## Finding the pressure that gives CuSiO3 (Pmn2_1) the wanted density

At which pressure does the density of CuSiO3 (Pmn2_1) come to 4.02 g/cm³, within 0.01 g/cm³? Calculations with PBE+D3(BJ) in VASP answer this. The available settings are limited to 0, 0.5, 1, 1.5 and 2 GPa, and no runs are possible between or beyond them.

Starting at 1 GPa, the calculation gives 3.91 g/cm³. The value so far is too low. Since pressure raises the density, the next run moves to 2 GPa, which gives 4.02 g/cm³. This is within the tolerance, so the search ends here after two runs.